**Selecting from films that contain arsenic by electron affinity**

Calculations with PBE in GPAW, done for one candidate at a time, are used to find which of 15 films that contain arsenic has an electron affinity of 3.56 eV, within 0.04 eV.

The table below lists the band gap of each candidate, taken from earlier calculations.

```
candidate,crystal structure,film,band gap (eV)
Al2SbAs(11-20),R3m,4.2 Å,1.698
Ge15As2N18(0001),–,"8 Å, As at the surface",0.915
In5As2P3(100),Imm2,6.4 Å,0.638
Al3GaAs3P(010),Cm,4.0 Å,1.970
In2SbAs(11-20),P3m1,6.8 Å,0.771
Al2GaSbAs2(010),Cm,6.3 Å,0.266
In2AsP(110),I-42d,4.3 Å,1.682
B2AsN(010),Cm,7.0 Å,0.499
Ga5SbAs4(010),Cm,8.3 Å,1.075
Ga5Sb2As3(010),Cm,8.4 Å,0.881
BaCd2As2(10-11),P-3m1,7.1 Å,0.674
In3SbAsP(010),Cm,6.6 Å,0.497
GaAs(10-10),wurtzite,17.5 Å,0.583
LiGaAsI(11-20),R3m,8.3 Å,1.371
GaCuAsCl(010),Cc,7.9 Å,1.157
```

Since earlier results for films that contain arsenic show a smaller electron affinity mostly where the band gap is larger, the candidates are chosen with this in mind.

1. The first candidate is In3SbAsP(010), with an electron affinity of 4.39 eV.
2. Since the result is too high, the next candidate has a larger band gap. LiGaAsI(11-20), with 1.371 eV, gives 3.72 eV.
3. The last two results, joined by a straight line, point to a band gap of about 1.580 eV. Taking In2AsP(110) (1.682 eV), the closest remaining, gives 3.57 eV.

That is close enough to 3.56 eV, so the search stops after three runs.